## NaHO (Cmcm): finding the strain along [010] under uniaxial stress that gives the wanted band gap

Using PBE in GPAW 26.7.0, I searched for the strain along [010] under uniaxial stress at which NaHO (Cmcm) has a band gap of 2.973 eV, within 0.007 eV. Runs were only possible at -4.5, -3, -1.5 and 0 %, so the answer is limited to those points.

Starting at 0 %, the result is 2.870 eV. With the first run at the end of the range already too low, the search could only move one way. Running −1.5 % gave 2.918 eV.

Based on a straight line through the previous two runs, about −3.2 % should do it. Running at −3 %, the nearest option, gives 2.969 eV. With that, the target is met within tolerance and no further runs are needed.